Screening crystals with the cubic Laves structure by maximum zone-centre phonon frequency without LO shift

Which of 12 crystals with the cubic Laves structure has a maximum zone-centre phonon frequency without LO shift of 280.2 cm⁻¹, within 7.0 cm⁻¹? I calculate the maximum zone-centre phonon frequency without LO shift with PBE in VASP 6.6.1, one candidate at a time. I start from the volume per atom of each candidate, known from earlier calculations:

\begin{tabular}{lr}
\hline
candidate & volume per atom (Å³) \\
\hline
NaPt2 & 18.12 \\
LiPt2 & 17.11 \\
NaAu2 & 20.83 \\
NaCd2 & 25.69 \\
ZrNi2 & 14.11 \\
ZrZn2 & 16.89 \\
HfZn2 & 16.52 \\
MgPt2 & 17.58 \\
CaPd2 & 19.32 \\
TaV2 & 15.13 \\
Ga2Pb & 23.53 \\
KPb2 & 37.04 \\
\hline
\end{tabular}

Earlier results for crystals with the cubic Laves structure show that those with a larger volume per atom mostly have a lower maximum zone-centre phonon frequency without LO shift. I use this to guide my choice.

For LiPt2, the first crystal I calculate, the result is 264.5 cm⁻¹. The result lies below the target. Next I take HfZn2, with a smaller volume per atom of 16.52 Å³, and obtain 276.5 cm⁻¹. This crystal meets the requirement, so no further candidates need to be checked.